Here we search 14 crystals that contain tellurium for an effective hole mass of 0.30 mₑ, allowing 0.04 mₑ either way. Every calculation is an r2SCAN run in the unnamed plane-wave code, made for one candidate before moving on. The crystal structures had been relaxed beforehand with rVV10.

From earlier calculations, the band gap of each candidate is already known, as listed below.

\begin{tabular}{lrr}
\hline
candidate & structure & band gap (eV) \\
\hline
Ge3SnTeSe3 & Pm & 0.859 \\
Y2Ge2Te5 & P-3m1 & 1.030 \\
Ga4TeSeS2 & P3m1 & 0.692 \\
Ge4SnTe4S & R3m & 0.764 \\
GeBi2Sb2Te7 & P-3m1 & 0.485 \\
GeBiSb3Te7 & P3m1 & 0.386 \\
WMoTe3S & C2/m & 0.589 \\
Sc2Ge2Te5 & P-3m1 & 0.796 \\
Ge6Sn2TeSe6S & Cm & 0.978 \\
GeBi2Te2Se2 & R3m & 0.307 \\
Mo4Te3Se4S & Pm & 0.748 \\
Ge2BiSbTe5 & P3m1 & 0.545 \\
ScGe2SbTe5 & P3m1 & 0.400 \\
Ge4PbTe4S & R3m & 0.887 \\
\hline
\end{tabular}

We are guided by earlier results for crystals that contain tellurium: within this group, a larger band gap mostly goes with a larger effective hole mass. Starting with Y2Ge2Te5, the calculation gives 0.86 mₑ. Since the value is too high, we choose Mo4Te3Se4S, with a smaller band gap of 0.748 eV, and obtain 1.09 mₑ. This result for Mo4Te3Se4S runs against the rule of thumb, showing that other things besides the band gap matter. The search continues. Since the value is too high, we choose GeBi2Te2Se2, with a smaller band gap of 0.307 eV, and obtain 0.16 mₑ. From a linear estimate, a band gap of about 0.373 eV should hit the target. Of the remaining crystals, GeBiSb3Te7 is closest at 0.386 eV, and its result is 0.06 mₑ. Contrary to the rule of thumb, GeBiSb3Te7 takes us further from the target. Clearly the band gap does not settle the matter alone, and we continue. Since the value is too low, we choose Ge2BiSbTe5, with a larger band gap of 0.545 eV, and obtain 0.08 mₑ. To bring the value up, we move to Ga4TeSeS2, whose band gap of 0.692 eV is larger. Its result is 0.27 mₑ. That matches the target of 0.30 mₑ, so this crystal is the one sought.